**Screening crystals of space group Pm that contain selenium for a target volume per atom**

The question is which of 13 crystals of space group Pm that contain selenium has a volume per atom of 27.502 Å³, within 0.400 Å³. I calculate the volume per atom with r2SCAN+rVV10 in the unnamed plane-wave code, one candidate at a time.

For each candidate, the mean atomic mass is already known. The table gives it.

```
candidate    mean atomic mass (u)
Pb4TeSeS2                  137.44
Sn4Te2SeS                  105.13
Pt2SeSO2                    88.86
In3SbTe3Se3                108.59
Re2Mo2Te7Se                128.04
GeSnTeSe                    99.48
Ge4Te2SeS                   82.09
MoSnSeS3                    64.97
NbMoSeS3                    60.67
Pb4Te2SeS                  149.38
Ge4TeSe2S                   76.02
WMoSeS3                     75.82
Sb4Te2Se3S                 101.12
```

For crystals of space group Pm that contain selenium, earlier results show the mean atomic mass and the volume per atom mostly rising together. I use this to pick the next candidate. For Pt2SeSO2, the first candidate, the volume per atom comes out at 14.632 Å³. That is too low, so I take a crystal with a higher mean atomic mass next: Pb4Te2SeS, whose mean atomic mass is 149.38 u. It gives 31.869 Å³. From the last two results, a straight line gives about 134.05 u for the mean atomic mass. I take Pb4TeSeS2 (137.44 u), the nearest candidate left, and get 29.640 Å³. The linear estimate from the last two results points to a mean atomic mass of about 125.99 u. Re2Mo2Te7Se is nearest among those left, with 128.04 u, and comes out at 25.211 Å³. After four runs, the search ends without a match. The results so far and the rule behind the search point to a crystal with a mean atomic mass between 128.04 u and 137.44 u, but none of the untried candidates lies in that range. The closest value comes from Pb4TeSeS2, at 29.640 Å³.